We look for the pressure that brings the volume per atom of ScMn2CuS4 (P4/mmm) to 14.806 Å³ within 0.080 Å³, calculating with MACE-MPA-0 in MACE. Within this protocol, a run can be made at each of 0, 2, 4 and 8 GPa, and at no setting outside this list.

At 0 GPa, the starting point, the calculation gives 16.416 Å³. The present result is too high, and pressure lowers the volume per atom. This points to 4 GPa as the next setting. There the value comes out at 15.481 Å³. From the last two results a linear estimate of 6.9 GPa follows. The nearest available setting to this is 8 GPa, which gives 14.821 Å³. The deviation from the target is now within the tolerance. The search therefore ends after three runs.

To close the protocol, the runs are listed below in the same order in which they were made.

| pressure (GPa) | volume per atom (Å³) |
|---|---|
| 0 | 16.416 |
| 4 | 15.481 |
| 8 | 14.821 |